This section searches 9 silicon-doped crystals for one with a substitution energy of 1.7 eV. A deviation of 0.1 eV is allowed. Each candidate is calculated separately with LDA in GPAW 26.7.0.

For each candidate, the distance to the site's neighbours is already known from earlier work. The table shows these values.

\begin{tabular}{lrrr}
\hline
candidate & crystal structure & defect & mean distance to neighbours (Å) \\
\hline
C & diamond & Si-doped, cell of 54 atoms & 1.716 \\
AlIn2AsP2 & P3m1 & Si-doped, cell of 24 atoms & 2.515 \\
YTi2Ga4 & I4/mmm & Si-doped, cell of 28 atoms & 2.725 \\
AlGaIn4As6 & P3m1 & Si-doped, cell of 36 atoms & 2.391 \\
AlCuSe2 & I-42d & Si-doped, cell of 32 atoms & 2.441 \\
BaAl4 & I4/mmm & Si-doped, +1.5\% biaxial strain in the (001) plane, cell of 25 atoms & 2.604 \\
Mg2SnPCl3 & P4/mmm & Si-doped, cell of 28 atoms & 2.671 \\
BAs & P6\_3/mmc & Si-doped, cell of 48 atoms & 1.927 \\
Al4GaP5 & I-4 & Si-doped, cell of 30 atoms & 2.402 \\
\hline
\end{tabular}

Among silicon-doped crystals, a larger distance to the site's neighbours mostly goes with a lower substitution energy. This is known from earlier results. It helps us choose the next candidate.

The search begins with Si-doped BaAl4. Its substitution energy is -0.1 eV. The result falls short of the target. The next crystal needs a smaller distance to the site's neighbours. Si-doped BAs fits this with 1.927 Å. Its result is 0.7 eV. This is too low. The next choice is Si-doped C, which has a smaller distance to the site's neighbours of 1.716 Å. Its result is 4.5 eV. After three runs, no matching crystal was found. The search rule and the earlier results set the expected distance to the site's neighbours between 1.716 Å and 1.927 Å. However, no untried candidate has a distance to the site's neighbours in this interval. The nearest result belongs to Si-doped BAs, with a value of 0.7 eV.